# Finding the number of layers at which BN (P6_3/mmc) reaches a given band gap

The task is to find the number of layers for which the band gap of BN (P6_3/mmc) equals 4.62 eV, allowing 0.03 eV. Runs are done with LDA in GPAW 26.7.0. Possible settings for the runs: 1, 2, 3 and 5 layers only.

The first calculation, at 5 layers, comes out at 4.09 eV.
A value below the target at the end of the range leaves only one direction open. The run with 3 layers comes next and gives 4.17 eV.
The change was in the right direction but too small. Continued to 2 layers, which gives 4.30 eV.
Moving on in the same direction to 1 layer, since the last step fell short, gives 4.61 eV.
That meets the target of 4.62 eV within tolerance. No further runs needed.

The runs, tabulated in the order they were performed:

| layers | band gap (eV) |
|---|---|
| 5 | 4.09 |
| 3 | 4.17 |
| 2 | 4.30 |
| 1 | 4.61 |